## Matching a desired mean nearest-neighbour distance within crystals that contain copper

Which of 11 crystals that contain copper has a mean nearest-neighbour distance of 2.457 Å, within 0.008 Å? Candidates are calculated one at a time with LDA in Quantum ESPRESSO.

Below, each candidate is listed with its known mean atomic mass.

```
candidate           mean atomic mass (u)
TiNbCu4 (F-43m)                       66
InCuAg (P3m1)                         95
Sc2CuRu (P4/mmm)                      64
CuSn (NiAs type)                      91
CuPt (P3m1)                          129
Li2CuAs (P6_3/mmc)                    38
AlCu (P4/mmm)                         45
Cu2BrCl (P3m1)                        61
Al3Cu5 (Cmmm)                         50
Al2CoCu (Heusler)                     44
Cu2BrCl (R-3m)                        61
```

Earlier results are available for crystals that contain copper. They show that the mean nearest-neighbour distance mostly rises with the mean atomic mass, so a higher mean atomic mass points to a larger mean nearest-neighbour distance. This guides the selection. Starting with InCuAg, the result is 2.650 Å. Since the value is too high, Al3Cu5 is taken next for its lower mean atomic mass of 50 u. The result is 2.458 Å. This crystal is the one that was sought. Its value matches the target of 2.457 Å within the tolerance.